### SiO2 (P4_12_12): share of Si replaced by Ge required for a target band gap

For SiO2 (P4_12_12), the share of Si replaced by Ge giving a band gap of 7.4 eV within 0.1 eV is located with HSE06 calculations in VASP 6.6.1. The calculations use structures previously relaxed with PBEsol. Runs exist for 0, 25, 50, 75 and 100 % and for no other setting.

At 100 %, the first run yields 5.1 eV. The value from the first run, made at an extreme setting, is below the target. The search therefore moves to the settings on one side, starting with 50 %, which gives 6.1 eV. Right direction, but not far enough. The next run, at 25 %, gives 6.6 eV. Continuing in the same direction to 0 % gives 7.4 eV, as the last step was not large enough. The result matches the target of 7.4 eV within tolerance, and no further runs are needed.